**Which of the crystals of space group P2_13 reaches the wanted maximum zone-centre phonon frequency without LO shift?**

We calculate the maximum zone-centre phonon frequency without LO shift of 12 crystals of space group P2_13 one by one with PBEsol in the unnamed plane-wave code until one reaches 444.6 cm⁻¹ within 10.0 cm⁻¹.

Earlier calculations provide the volume per atom of each candidate, listed below.

| candidate | volume per atom (Å³) |
|---|---|
| OsGe | 14.55 |
| PtSbAs | 20.09 |
| GeSeO | 14.65 |
| ZrSeO | 16.22 |
| HfSO | 14.99 |
| OsSi | 13.34 |
| FeSi | 10.67 |
| MoSeO | 14.34 |
| OsPb | 18.72 |
| RuSi | 12.89 |
| SnSeO | 17.12 |
| AuSnSb | 24.35 |

The search relies on earlier results for crystals of space group P2_13, in which a larger volume per atom mostly comes with a lower maximum zone-centre phonon frequency without LO shift.

1. For PtSbAs, the first candidate, we get 239.1 cm⁻¹.
2. We are below the target and move to a smaller volume per atom: OsGe, at 14.55 Å³, yields 310.1 cm⁻¹.
3. The last value lies below the target, so the next candidate needs a smaller volume per atom. We choose RuSi (12.89 Å³), which gives 445.1 cm⁻¹.

This crystal is the one the search looks for, so it ends here.